### Finding a crystal with a set mean nearest-neighbour distance among crystals of space group P3m1 that contain sulfur

Among 12 crystals of space group P3m1 that contain sulfur, the aim was a mean nearest-neighbour distance of 2.5945 Å to within 0.0100 Å. Each candidate was calculated in turn with r2SCAN in VASP.

Below is the mean atomic mass of each candidate, which was known before the search.

```
candidate    mean atomic mass (u)
ZnCdSeS                     72.21
Hg6TeSeS4                  128.20
MgCd2HgS4                   72.24
Zn3BeS4                     41.67
Na12Zn2SeS7                 32.27
Cd4TeSeS2                   90.04
Mg3HgTe2S2                  74.10
Mg3HgSeS3                   56.08
Mg2Cu4Se3S3                 52.99
Hg4TeSeS2                  134.13
Cd6TeSeS4                   84.11
Zn4TeSeS2                   66.53
```

For crystals of space group P3m1 that contain sulfur, a higher mean atomic mass had mostly come with a larger mean nearest-neighbour distance in earlier results, so the search followed that trend.

1. First, Mg2Cu4Se3S3 was calculated and gave 2.3300 Å.
2. This was too low, so the next candidate had a higher mean atomic mass: Hg6TeSeS4, at 128.20 u. It gave 2.6005 Å.

It met the target of 2.5945 Å, so no further crystals were examined.